### Adjusting the biaxial strain in the (100) plane to reach a target density in HfPtS4 (P2/m)

Here it is shown how the biaxial strain in the (100) plane can be found at which the density of HfPtS4 (P2/m) equals 6.909 g/cm³ to within 0.010 g/cm³. Each run is a calculation with PET-MAD-S 1.6+D3(BJ) in UPET 0.3.1. Calculations can be run only at the following settings: -2, -1, 0, +1 and +2 %.

The first run is made at 0 %, and a value of 6.767 g/cm³ is obtained.
The result obtained so far is too low. This can be corrected by using the fact that stretching a crystal usually lowers its density. On that basis -2 % is chosen, giving 6.912 g/cm³.
The required accuracy has been reached, and the search is finished with two runs.
When the results of the runs are interpolated, a setting of about -1.96 % is found for exactly 6.909 g/cm³.